**Finding the biaxial strain in the (001) plane that gives CsSrBr3 (Pnma) the minimum direct gap we want**

Our task is to find the biaxial strain in the (001) plane at which CsSrBr3 (Pnma) has a minimum direct gap of 4.50 eV, within 0.01 eV. We shall do this by running PBE calculations in ABINIT 10.8.3. We are limited to a fixed set of settings here, namely 0, +1, +2 and +3 %, so no other values can be chosen.

We begin at 0 %, which gives 4.54 eV. Our first run sat at one end of the range of settings, and the value it gave was too high. The only way forward is towards the other end, so we try +2 % next and obtain 4.45 eV. The last two runs define a straight line, which crosses the target near +0.9 %. The closest setting on offer is +1 %. It gives 4.50 eV. This lies within the tolerance, so the search is finished after three runs.

For reference, here are all of the runs from this example, in the order we made them.

| strain (%) | minimum direct gap (eV) |
|---|---|
| 0 | 4.54 |
| 2 | 4.45 |
| 1 | 4.50 |